### On the pressure at which MoB2 (P6_3/mmc) attains a set lattice parameter c

Target: a lattice parameter c of 13.836 Å for MoB2 (P6_3/mmc), within 0.009 Å, reached by adjusting the pressure. Each run is a PBE calculation in CP2K. The available settings are limited to 0, 4, 8 and 16 GPa.

The first run is made at 8 GPa. Result: 13.930 Å.

So far the result is too high. It is known that pressure usually shortens the lattice parameters. The next setting was therefore 16 GPa, which gave 13.842 Å.

This is close enough to the target. The search was completed in two runs.